This page tracks a search for the strain along [010] under uniaxial stress that brings the uniaxial stress of FePd2Pt (Pmmm) to -2.1 GPa within 0.2 GPa, with each run done in VASP at the PBEsol level. The settings open to us are -1.6, -0.8, +0.8 and +1.6 %, and no runs are possible in between.

A first run at +0.8 % comes out at 1.1 GPa. Our current value is too high. Physics points the way here: more stretching needs more tensile stress. Following that, we moved to -0.8 % and obtained -1.1 GPa. The linear estimate from the last two runs is about -1.53 %. The closest setting we can use is -1.6 %, which yields -2.1 GPa. That is close enough to the target of -2.1 GPa, and no further runs are needed.